## Search among crystals of space group I4/mmm that contain oxygen for a specified formation energy

Among 8 crystals of space group I4/mmm that contain oxygen, a crystal with a formation energy of -3.17 eV/atom (tolerance 0.10 eV/atom) is sought. Candidates are calculated one after the other with MACE-MPA-0 using MACE.

For each candidate, the volume per atom from earlier calculations is given in the table below.

| candidate | volume per atom (Å³) |
|---|---|
| Zn4Bi2O | 19.498 |
| InCd2SbO2 | 18.811 |
| Zr2Hf3O10 | 11.105 |
| InCd2AsO2 | 18.160 |
| Lu2MgO4 | 11.540 |
| Y2CuO4 | 12.742 |
| InCd2PO2 | 17.769 |
| La2TeO2 | 22.236 |

Among crystals of space group I4/mmm that contain oxygen, those with a larger volume per atom have mostly been found to have a higher formation energy as well. The choice is guided accordingly.

The first crystal calculated is Y2CuO4, with a formation energy of -2.81 eV/atom. Too high a value calls for a smaller volume per atom, and Lu2MgO4, with 11.540 Å³, is calculated next, yielding -3.22 eV/atom. This is the crystal that was sought, and the search ends after two runs.